### Finding the share of Se replaced by S that gives HfPtSe4 (single layer) the wanted band gap

At which share of Se replaced by S does the band gap of HfPtSe4 (single layer) reach 2.109 eV, within 0.040 eV? We answer this with calculations using HSE06 in VASP. Before these calculations, the crystal structures had been relaxed with a different method, PBEsol. Only the settings 0, 12.5, 62.5, 87.5 and 100 % can be used for the runs, so we have to pick from this list.

For a start, we try 0 %, which gives 1.282 eV. Here is what we know so far: the first run used the end of the range, and its value is too low. The remaining settings all lie on one side of it. Trying 12.5 % next, we get 1.360 eV. The value moved towards the target but did not reach it, so we continue to 62.5 % and get 1.677 eV. We moved in the right direction, but not far enough yet. The next run is at 100 %, and it gives 2.116 eV. That is close enough to the target of 2.109 eV, so the search stops here after four runs.